The aim is to find the strain along [001] under uniaxial stress at which the density of YScAlN3 (Imm2) equals 4.68 g/cm³ to within 0.01 g/cm³. Calculations were performed with PET-OMat-S in UPET. Calculations are available only at 0, +1.2, +2.4 and +3.6 %.

The search starts at +1.2 %, with a result of 4.75 g/cm³.
The value obtained so far is too high, and stretching a crystal usually lowers its density. The search therefore moved to +3.6 %, where the result is 4.68 g/cm³.
This is within the tolerance, and the search ends after two runs.